## A wanted elastic constant C12 sought among crystals of three elements

Which of 11 crystals of three elements has an elastic constant C12 of 28.6 GPa, within 5.0 GPa, is determined with PET-OMAD-S in UPET 0.3.1, the elastic constant C12 being calculated for one candidate at a time.

Values of the volume per atom, obtained in earlier calculations, are given for each candidate in the following table.

| candidate | volume per atom (Å³) |
|---|---|
| ScCuAs2 (P4/nmm) | 16.4 |
| NaSrSb (half-Heusler) | 36.0 |
| LaCuO2 (R-3m) | 18.0 |
| Ti2NbN2 (R3m) | 11.3 |
| MgCdSe2 (P3m1) | 27.2 |
| HfNb2N3 (P4/mmm) | 10.8 |
| Lu2Mg9Sc (P-3m1) | 23.3 |
| Y3Mg2Al (P-3m1) | 25.0 |
| GeSn2C (P3m1) | 21.6 |
| AlBO3 (R-3c) | 7.9 |
| Li2HfF6 (P-31m) | 10.9 |

Among crystals of three elements, a lower elastic constant C12 is mostly seen where the volume per atom is larger, according to earlier results. This guides the selection.

For Ti2NbN2, taken first, the elastic constant C12 is found to be 114.4 GPa. The value lies above the target. The next candidate, GeSn2C, has a larger volume per atom (21.6 Å³) and yields 50.0 GPa. A straight line through the last two results places the target at a volume per atom of about 25.0 Å³. Of the remaining candidates, Y3Mg2Al comes nearest (25.0 Å³) and gives 28.1 GPa. The target value of 28.6 GPa is reached with this crystal, after three runs in total.